**Choice of share of S replaced by Se for a target bulk modulus of FeS2 (Pnnm)**

The aim is to find the share of S replaced by Se at which the bulk modulus of FeS2 (Pnnm) reaches 141.95 GPa, within 1.00 GPa. Calculations with PBEsol in VASP 6.6.1 are used. Results can be obtained for 0, 25, 50, 75 and 100 %, but not for intermediate or other settings.

We start at 100 % and obtain 139.10 GPa.

With the value of the first run too low at the extreme setting, the search can proceed in one direction only. It continues with 50 %, giving 154.04 GPa.

The target lies between the results at 50 % and 100 %, so 75 % is tried next. It gives 145.12 GPa.

With the target of 141.95 GPa falling between the results for the neighbouring settings 75 % and 100 %, and neither within tolerance, the search ends without a match. The best available setting is 100 %, giving 139.10 GPa. The target would be reached at about 88 % on a straight line between the two.

All runs described above, in the order performed:

| share replaced (%) | bulk modulus (GPa) |
|---|---|
| 100 | 139.10 |
| 50 | 154.04 |
| 75 | 145.12 |